Screening crystals of two elements for a target minimum direct gap

Among 12 crystals of two elements, we look for one with a minimum direct gap of 3.5 eV within 0.2 eV, calculating candidates one at a time with LDA in CP2K. Previously calculated volumes per atom of the candidates are given in the table below.

```
candidate  structure  volume per atom (Å³)
Si7Sn          I-42m                  20.9
Cu2Se          Pn-3m                  22.4
Si3Sn            R3m                  22.6
InS              R3m                  25.0
Y2S3           P-3m1                  21.8
Sc2O3           Pbcn                  10.8
Ge3N4          I-43d                  10.9
CO2         P4_12_12                   7.3
Si3N4          Fd-3m                   8.1
InSe        P6_3/mmc                  28.4
ZrO2        P4_2/nmc                  10.8
InTe        P6_3/mmc                  34.5
```

The choice uses the trend found earlier for crystals of two elements: a larger volume per atom mostly comes with a smaller minimum direct gap.

1. The first candidate, Si7Sn, gives 0.6 eV.
2. Since the result is too low, we turn to a smaller volume per atom and take Si3N4 (8.1 Å³). It gives 3.4 eV.

This crystal matches the target of 3.5 eV within tolerance and is the one sought, found after two runs.